Dependence of the mean nearest-neighbour distance of Hf4Co4Si7 (I4/mmm) on biaxial strain in the (001) plane

The question is at which biaxial strain in the (001) plane the mean nearest-neighbour distance of Hf4Co4Si7 (I4/mmm) reaches 2.4195 Å, within 0.0020 Å. Calculations with PBE in VASP 6.6.1 answer it. Calculations are available only at -3, -2, -1 and 0 %, so the answer must be chosen from these settings.

At 0 %, the starting point, the result is 2.4693 Å. It is known that stretching a crystal usually moves its atoms apart. The present value is too high, so the search moves to -2 % and obtains 2.4362 Å. A straight line through the two latest results gives about -3.0 % for the target. The nearest available setting, -3 %, yields 2.4205 Å. This agrees with the target of 2.4195 Å within the tolerance, so the search ends after three runs.